I wanted to know at which pressure the Fermi velocity of ZrNbCN (R3m) would come to 6.75 ×10⁵ m/s, within 0.01 ×10⁵ m/s. This was worked out with PBE calculations in GPAW 26.7.0. Calculations could be done only for the settings 0, 2.5, 5 and 10 GPa, and no values between or beyond these were available.

I started at 2.5 GPa, which gave 6.55 ×10⁵ m/s.

The value was below the target. Since one run could not show the direction, a second run was made at 10 GPa, which gave 6.75 ×10⁵ m/s.

Since this lay within the tolerance, no further runs were needed, and two runs had been made in total.